**GaN (zinc blende): adjusting the share of Ga replaced by In to set the mean nearest-neighbour distance**

The question is at which share of Ga replaced by In the mean nearest-neighbour distance of GaN (zinc blende) reaches 2.0435 Å, within 0.0100 Å. I answered it with PBE calculations in VASP. We can run the calculations at 0, 25, 50, 75 and 100 % and at no other setting.

At 25 %, the first calculation gives 2.0078 Å.

Too low, and one result says nothing about the direction. The next run, at 0 %, gives 1.9699 Å.

Drawing a straight line through the last two results gives roughly 49 %. The next run is at 50 %, the nearest available setting, and gives 2.0397 Å.

The value is acceptably close to 2.0435 Å, so no further runs are needed.

Here are all the runs described above, in the order they were made:

```
share replaced (%)	mean nearest-neighbour distance (Å)
25	2.0078
0	1.9699
50	2.0397
```